Candidate by candidate, PBEsol calculations in Quantum ESPRESSO 7.5 test 10 crystals that contain barium for a Young's modulus within 7.00 GPa of 83.49 GPa.

The table below shows the formation energy of every candidate, taken from earlier calculations.

| candidate | formation energy (eV/atom) |
|---|---|
| BaSr2Al3Si3H3 (R3) | -0.4805 |
| Ba2ScTaO6 (P4/mmm) | -3.2783 |
| BaSrLi2P2 (Imm2) | -0.9666 |
| BaAlSiH (P3m1) | -0.4799 |
| BaYSe2F (P4/mmm) | -2.5500 |
| BaAsH (R3m) | -0.7453 |
| BaZrO3 (I4/mcm) | -3.3944 |
| CsBaH3 (cubic perovskite) | -0.3094 |
| BaSb2O6 (P-31m) | -1.9360 |
| Ba2ZrO4 (I4/mmm) | -3.1881 |

Among crystals that contain barium, a higher formation energy mostly goes with a lower Young's modulus, according to earlier results. The search uses this to pick its next candidate.

We begin with BaAsH, which gives 44.95 GPa. Since the value lies below the target, we choose BaSrLi2P2 for its lower formation energy, -0.9666 eV/atom. Its result is 81.00 GPa. That matches the target of 83.49 GPa, and the search ends after two runs.